Finding a target maximum zone-centre phonon frequency without LO shift among crystals that contain antimony

Our goal is a maximum zone-centre phonon frequency without LO shift of 368.0 cm⁻¹, within 10.0 cm⁻¹, and the candidates are 10 crystals that contain antimony. Each is calculated separately with AM05 using VASP. Each candidate's mean nearest-neighbour distance is available from earlier calculations, and the table that follows sets these values side by side.

```
candidate              mean nearest-neighbour distance (Å)
MgPtSb (half-Heusler)                                 2.72
Al2SbP (R3m)                                          2.45
In2SbAs (P3m1)                                        2.69
PtReSb (half-Heusler)                                 2.66
In3Sb2P (Imm2)                                        2.65
BSb (zinc blende)                                     2.27
Ga3SbAs2 (I-4m2)                                      2.50
MnPtSb (half-Heusler)                                 2.66
Al3SbAs2 (I-4m2)                                      2.51
MgInSb (half-Heusler)                                 3.04
```

For crystals that contain antimony, earlier results suggest that the mean nearest-neighbour distance and the maximum zone-centre phonon frequency without LO shift tend to move in opposite directions: a larger mean nearest-neighbour distance mostly comes with a lower maximum zone-centre phonon frequency without LO shift. This guides the choice of candidates. Our first calculation is for In3Sb2P, and it returns a maximum zone-centre phonon frequency without LO shift of 297.3 cm⁻¹. The result falls short of the target. We therefore choose Al3SbAs2, with its smaller mean nearest-neighbour distance of 2.51 Å, and the calculation gives 363.9 cm⁻¹. This is within the tolerance around the target of 368.0 cm⁻¹, so the crystal sought has been found.